Searching among crystals of three elements for a target elastic constant C12

Which of 11 crystals of three elements has an elastic constant C12 of 164.03 GPa, within 5.00 GPa? The elastic constant C12 is calculated for one candidate at a time, with SevenNet-0 in SevenNet 0.13.0.

The volume per atom of each candidate is known from earlier calculations and is listed in the following table.

```
candidate  structure  volume per atom (Å³)
LuAlO3           R3m                 11.43
GaIn6As7         R3m                 28.81
MoSiGe          I4mm                 14.44
Al2SbAs         P3m1                 26.67
Sc3AlN4         R-3m                 10.65
LaAgO2          R-3m                 19.81
Fe3Co2Ni7      P-4m2                 11.07
MgGeAs2        I-42d                 25.53
SnPb6Te7         R-3                 35.06
HfTiC            R3m                 15.21
CdPbO3           R-3                 14.73
```

The choice is guided by earlier results for crystals of three elements, which show that those with a larger volume per atom mostly have a lower elastic constant C12.

The first candidate is MoSiGe, and its elastic constant C12 comes out as 151.14 GPa.

The result falls short of the target. The next candidate therefore has a smaller volume per atom: LuAlO3 (11.43 Å³), which gives 129.85 GPa.

This departs from the rule of thumb: LuAlO3 lies further from the target. The volume per atom is thus not the only factor, and the search proceeds. Since the value lies below the target, Sc3AlN4 follows, with its smaller volume per atom of 10.65 Å³. It yields 162.75 GPa.

With this value the target of 164.03 GPa is met within the tolerance, and this crystal is taken as the one sought.